In this protocol the minimum direct gap of 9 crystals that contain aluminium is calculated one crystal after the other with HSE06@PBE in GPAW 26.7.0 until one of them reaches 1.649 eV within 0.090 eV. All calculations start from crystal structures that had been relaxed beforehand with PBE. Already available for every candidate is the mean atomic mass, listed in the following table.

| candidate | mean atomic mass (u) |
|---|---|
| Al6AsP5 (Pmm2) | 32.6 |
| LaTa2AlS8 (Cm) | 65.4 |
| AlB5P6 (Cm) | 22.2 |
| Al5GaSbP5 (Cm) | 40.1 |
| Al2SiO5 (Pnma) | 20.3 |
| AlGa2BN4 (Cm) | 29.2 |
| Al2GaAs3 (P3m1) | 58.1 |
| AlGa3In2N6 (Cm) | 45.8 |
| AlGa2P3 (I-4m2) | 43.2 |

Since earlier results for crystals that contain aluminium show a smaller minimum direct gap mostly accompanying a higher mean atomic mass, this relation serves as a guide in the search. As the first candidate we take AlGa2P3. Its minimum direct gap comes out at 2.537 eV. Because the last result is too high, we move to AlGa3In2N6, whose mean atomic mass of 45.8 u is higher. The calculation yields 2.056 eV. The result is above the target, so we continue with Al2GaAs3, a candidate with a higher mean atomic mass (58.1 u), and obtain 1.673 eV. This crystal thus meets the target within the tolerance, which concludes the search after three runs.